For ThGeO4 (I4_1/a), the biaxial strain in the (001) plane yielding a volume per atom of 12.581 Å³ to within 0.020 Å³ is sought. r2SCAN calculations with the unnamed code are used for this purpose. The accessible settings were limited to -1.5, -0.75, 0, +0.75 and +1.5 %, and no intermediate values were considered.

An initial run at 0 % yields 12.770 Å³. The value obtained so far was too high. Since stretching a crystal usually gives it more volume, the search was moved to -0.75 %, where 12.678 Å³ was obtained.

A straight line through the last two runs reaches the target at about -1.54 %. The nearest available setting, -1.5 %, gives 12.585 Å³. With this value, the target of 12.581 Å³ is reached within the tolerance after three runs, and the search was stopped.